Calculations with PET-OMat-S+D3(BJ), performed in UPET, are used to determine the biaxial strain in the (0001) plane at which SiGe4SnN8 (R3m) attains a strain normal to the plane of -0.162 %, within 0.030 %. The admissible settings for a run are limited to -1, -0.5, +0.5 and +1 %.

The search begins at +1 %, where the result is -0.347 %. At this stage the result was too low. It is known that a crystal that is stretched in a plane usually gets thinner across it. Accordingly, the search moved to -0.5 %, where the calculated value was 0.176 %. Drawing a straight line through the two latest results gives about +0.47 % for the target. The run is made at +0.5 %, the nearest available setting, and yields -0.174 %. This satisfies the tolerance. In total the search comprised three runs.